# Locating a target ionisation energy among sheets that contain cadmium

Among 11 sheets that contain cadmium, one with an ionisation energy of 7.520 eV, within 0.100 eV, is sought. Candidates are calculated one at a time with HSE06@PBE in GPAW. Structural relaxation had been carried out separately, with PBE. Earlier calculations supply the band gap of the candidates, which the table below collects.

```
candidate,band gap (eV)
CdCl2,5.179
CdH2O2,3.901
CdSn2PbCl8,3.640
AlInCdTe4,0.848
CdSnCl4,3.936
CdBr2,4.303
ZnCd2Cl6,5.309
MgCdCl4,5.519
AlInCdSe4,1.205
MgZnCd2Cl8,5.443
CdI2,3.351
```

For sheets that contain cadmium, earlier results show that a larger band gap mostly goes with a higher ionisation energy, and this guides the choice.

For CdI2, the first candidate, the ionisation energy comes out as 6.998 eV.

The result is too low, which points to a larger band gap. The next candidate is therefore CdH2O2, with a band gap of 3.901 eV, and it gives 5.878 eV.

Against expectation from the band gap, the result for CdH2O2 lies further from the target. Further candidates follow. Since the result is too low, MgCdCl4 is taken next, with its larger band gap of 5.519 eV. It gives 8.958 eV.

A straight line through the last two results puts the target at a band gap of about 4.764 eV. Of the crystals left, CdCl2 comes nearest, at 5.179 eV, and gives 9.005 eV.

Contrary to the rule of thumb, CdCl2 lies further from the target, which shows that the band gap does not decide alone. The search continues. Since the result is too high, CdSnCl4 is taken next, with its smaller band gap of 3.936 eV. It gives 7.454 eV.

At 7.454 eV, CdSnCl4 meets the target, after five runs in all.